## Finding the pressure that gives Ti2SiGe (Pmmm) the wanted lattice parameter c

For Ti2SiGe (Pmmm), the aim was to find the pressure at which the lattice parameter c reaches 4.26 Å, to within 0.01 Å. The calculations were made with PET-MAD-S 1.6 in UPET. As it stands, we can compute results at 0, 5, 10 and 20 GPa and at no other settings.

I began at 0 GPa, which gave 4.43 Å. It is known that pressure usually shortens the lattice parameters. As the value was too high, the next run used 5 GPa, and the result was 4.34 Å.

On a straight line through the two latest runs, the target falls at about 9.4 GPa. The run at 10 GPa, the closest available, gave 4.26 Å. With this result the target is met within the tolerance, after three runs.

I have collected all of these runs in the following table, in chronological order.

| pressure (GPa) | c (Å) |
|---|---|
| 0 | 4.43 |
| 5 | 4.34 |
| 10 | 4.26 |